# Finding the pressure that gives BaSrO2 (P4/mmm) a chosen lattice parameter c

The pressure is varied for BaSrO2 (P4/mmm). The aim is a lattice parameter c of 5.28 Å, with a tolerance of 0.01 Å. Quantum ESPRESSO 7.5 computes each run with PBEsol. The available settings are 0, 3, 6 and 12 GPa. No others can be used.

At 6 GPa, the first run yields 5.23 Å. The value so far is too low. We know that pressure usually shortens the lattice parameters. The next setting is therefore 0 GPa. It gives 5.34 Å. Draw a straight line through the last two points. It meets the target near 3.3 GPa. At 3 GPa, the closest setting, we get 5.28 Å. That lies within the tolerance. The search took three runs.